The biaxial strain in the (11-20) plane that brings the minimum direct gap of MgTi2GeO6 (R3) to 1.882 eV ± 0.010 eV is sought, using PBEsol in Quantum ESPRESSO. The available settings are limited to -3, -1.5, 0, +1.5 and +3 %. No other values can be run.

The first run, at 0 %, gives 1.959 eV. This is too high, and one run does not show which direction lowers it. A second run at -3 % gives 1.784 eV. From a straight line through the last two points, the target lies near -1.3 %. At -1.5 %, the nearest setting, the result is 1.883 eV. With this result inside the tolerance, the search ends. It took three runs.

Below, the runs appear in the order in which they were made, with their results.

```
strain (%)  minimum direct gap (eV)
0                             1.959
-3                            1.784
-1.5                          1.883
```